The aim of this search is to identify, among 11 crystals of space group P3m1 that contain sulfur, one whose mean nearest-neighbour distance equals 2.4100 Å to within 0.0090 Å. Each candidate was calculated individually with the unnamed code at the PBEsol level.

The mean atomic mass of each candidate is already known and is listed below.

| candidate | mean atomic mass (u) |
|---|---|
| NaLiS2 | 23.5 |
| Hg3TeS2 | 132.2 |
| MgZn2CdS4 | 49.5 |
| Zn6Se5S | 68.3 |
| Ni3Cu3Se5S | 66.1 |
| Zn3Te2S | 80.6 |
| Zn2CdHgS4 | 71.5 |
| Cd5HgSe3S3 | 91.3 |
| Hg4SeS3 | 122.2 |
| Zn5CdTe5S | 92.4 |
| Zn5CdSe2S4 | 60.5 |

Earlier results for crystals of space group P3m1 that contain sulfur show that those with a higher mean atomic mass mostly have a larger mean nearest-neighbour distance, and this trend was used to guide the choice of candidates.

The first candidate is Zn5CdTe5S, for which the mean nearest-neighbour distance comes out at 2.5696 Å. The value lies above the target. The next candidate, Zn5CdSe2S4, has a lower mean atomic mass of 60.5 u and yields 2.3484 Å. Joining the last two points by a straight line suggests a mean atomic mass of roughly 69.4 u. We therefore calculated Zn6Se5S (68.3 u), the closest of those left, obtaining 2.4070 Å. This crystal meets the requirement, and no further candidates were examined.